We look for the pressure at which the lattice parameter c of RbLuAsI (R3m) equals 24.769 Å, allowing a tolerance of 0.050 Å. The answer comes from calculations with SCAN in VASP. Calculations are available only at the following settings: 0, 1, 2 and 4 GPa.

A first calculation at 0 GPa yields 25.309 Å. The value so far is too high. Since pressure usually shortens the lattice parameters, the next setting to try is 1 GPa, which gives 25.018 Å.

The last two results, joined by a straight line, reach the target at about 1.9 GPa. Taking the nearest available setting, 2 GPa, gives 24.773 Å. Since this lies within the tolerance, the search is finished.

For reference, the runs described in this section are listed below in the order they were performed.

\begin{tabular}{lr}
\hline
pressure (GPa) & c (Å) \\
\hline
0 & 25.309 \\
1 & 25.018 \\
2 & 24.773 \\
\hline
\end{tabular}